The goal is to find the biaxial strain in the (0001) plane that gives Ti (hcp) a density of 4.70 g/cm³, within 0.01 g/cm³. Calculations with PBE in CP2K are used for this. The calculations can only be done at -2.4, -1.6, -0.8 and 0 %.

The first run, at 0 %, gives 4.56 g/cm³. So far the result is too low. Since stretching a crystal usually lowers its density, the next setting should be -1.6 %. The run with -1.6 % gives 4.65 g/cm³.

I drew a straight line through the last two results. It meets the target at about -2.49 %. The nearest setting is -2.4 %, which gives 4.69 g/cm³. The target is met at -2.4 %. The value there is 4.69 g/cm³. The whole search used three runs.